# Target substitution energy in point defects in crystals that contain carbon: candidate search

Which of 13 point defects in crystals that contain carbon has a substitution energy of 3.19 eV, within 0.10 eV? The substitution energy is calculated with PBEsol in the unnamed plane-wave code for one candidate at a time.

For each candidate, the change in volume per atom is already available from earlier calculations. Values are listed below.

| candidate | crystal structure | defect | change in volume (%) |
|---|---|---|---|
| Nb2WCN2 | Amm2 | Sb-doped, cell of 30 atoms | 1.595 |
| Zr2TaSiC4 | P3m1 | Ga-doped, cell of 32 atoms | 1.056 |
| Ta2Nb2C3 | R3m | Zr-doped, cell of 28 atoms | 1.011 |
| Th3B2C3 | P2/m | O-doped, cell of 32 atoms | -0.607 |
| Mo6C5 | C2/m | P-doped, cell of 33 atoms | 3.555 |
| HfTa4C5 | R-3m | Nb-doped, cell of 40 atoms | -0.491 |
| TiTaC2 | R-3m | P-doped, cell of 28 atoms | 3.281 |
| Si3C | Imm2 | P-doped, cell of 32 atoms | -0.187 |
| Nb2GaC | P6_3/mmc | Al-doped, cell of 32 atoms | 0.117 |
| SiC | zinc blende | Mn-doped, cell of 32 atoms | 0.408 |
| NiCN2 | Cmcm | As-doped, cell of 32 atoms | 5.163 |
| ZrTa4C5 | R-3m | Cl-doped, cell of 40 atoms | 2.098 |
| WSiC2 | R3m | Ga-doped, cell of 28 atoms | 1.410 |

Among point defects in crystals that contain carbon, a larger change in volume per atom mostly goes with a higher substitution energy, according to earlier results. The search uses this.

The first candidate is Sb-doped Nb2WCN2, with a substitution energy of 5.30 eV. A candidate with a smaller change in volume per atom should bring the value down. The next one is Nb-doped HfTa4C5, whose change in volume per atom is -0.491 %, and it gives 0.89 eV. A straight line through the last two results puts the target at a change in volume per atom of about 0.597 %. Nearest among those left: Mn-doped SiC (0.408 %), giving 3.17 eV. With a target of 3.19 eV, this crystal meets the criterion, and no further crystals are needed.